Calculations with PBEsol in VASP are used to determine the thickness of a film with (10-11) faces at which Fe2Ni (CdI2 type) has a net spin moment per atom of 2.07 μB, within 0.01 μB. Runs can be carried out at 4, 5.9, 7.9 and 9.9 Å, and at no other settings.

The search begins at 5.9 Å, where the result is 2.05 μB.

This is below the target, and a single run does not show in which direction to move, so a second run is made at 7.9 Å. It gives 2.00 μB.

The last step went the wrong way, so the next run is made on the other side, at 4 Å. The result is 2.07 μB.

In total three runs were needed, as this result falls within the tolerance.

The following table collects every run described in this article, arranged in the sequence in which it was performed.

<table>
<tr><th>thickness (Å)</th><th>net moment per atom (μB)</th></tr>
<tr><td>5.9</td><td>2.05</td></tr>
<tr><td>7.9</td><td>2.00</td></tr>
<tr><td>4</td><td>2.07</td></tr>
</table>